# Which biaxial strain in the (100) plane gives AgSbS2 (C2/c) the right volume per atom

Here we're looking for the biaxial strain in the (100) plane that gives AgSbS2 (C2/c) a volume per atom of 24.2 Å³, within 0.1 Å³. The calculations are done with PET-OMat-S in UPET 0.3.1. We can only run it at -2.4, -1.2, 0, +1.2 and +2.4 %, so those are the settings to pick from.

First try: 0 %, which gives 24.5 Å³. So far the result is too high. The physics helps here: stretching a crystal usually gives it more volume. Following that, we pick -2.4 %, which comes out at 23.9 Å³. From a straight line through the last two runs, the target should be around -1.2 %. We run at -1.2 %, the nearest available setting, and get 24.2 Å³. This result meets the target within the tolerance, and with three runs made, we're finished.